Runs with PBEsol in GPAW are used to locate the biaxial strain in its plane at which the maximum zone-centre phonon frequency without LO shift of WSeS (single layer) equals 423.3 cm⁻¹, within 0.6 cm⁻¹. Runs can be set up at -1.5, -0.75, 0, +0.75 and +1.5 %. Intermediate settings are not possible.

Initial setting 0 %. Result: 419.2 cm⁻¹. With the value too low and only one run so far, the next run is at -0.75 %. It gives 422.2 cm⁻¹. Same direction, further: run at -1.5 %, giving 425.0 cm⁻¹. Between -1.5 % and -0.75 % there is no further setting, and the target 423.3 cm⁻¹ lies between their results without either being within tolerance. Nearest result: 422.2 cm⁻¹, from -0.75 %. Estimated crossing by straight line: about -1.04 %.

Below is a list of each run from first to last.

```
strain (%)	max. phonon at Γ, no LO shift (cm⁻¹)
0	419.2
-0.75	422.2
-1.5	425.0
```